## Selecting from films that contain fluorine by ionisation energy

The question was which of 12 films that contain fluorine came to an ionisation energy of 2.686 eV, within 0.200 eV. Candidates were calculated one after the other with LAK in VASP. Structures used here came from an earlier relaxation with PBEsol. The band gap of each candidate was already known from earlier calculations:

| candidate | crystal structure | film | band gap (eV) |
|---|---|---|---|
| Li2ZrF6(10-10) | P-31m | 4.3 Å | 7.55 |
| SnF2(001) | P4_12_12 | 10.2 Å | 3.15 |
| Li4NF(001) | I4_1/a | 4.9 Å | 0.82 |
| CsHClF(010) | Ima2 | 3.4 Å | 5.75 |
| Ge4F(0001) | – | 13 Å, H-capped, F at the surface | 0.73 |
| Rb3Sr3C3S2O7F3(11-20) | – | 8 Å, S at the surface | 3.48 |
| Rb3Sr3Se2C3O7F3(11-20) | – | 8 Å, Se at the surface | 3.05 |
| BaIF(100) | P4/nmm | 13.8 Å | 4.31 |
| MgZnNF(11-20) | P-6m2 | 7.0 Å | 1.70 |
| NaAsF6(001) | – | 8 Å, F at the surface | 6.29 |
| YOF(0001) | R-3m | 18.8 Å | 5.27 |
| RbSrCO3F(11-20) | – | 8 Å, O at the surface | 4.05 |

For films that contain fluorine, earlier results showed band gap and ionisation energy rising together: where the band gap was larger, the ionisation energy was mostly higher as well. The candidates were chosen accordingly.

First candidate: YOF(0001). Its ionisation energy came out as 6.715 eV.

Result too high. Moved to a smaller band gap with Li4NF(001) (0.82 eV): 2.642 eV.

Its result lay within the tolerance, so this was the crystal looked for. The search ended after two runs.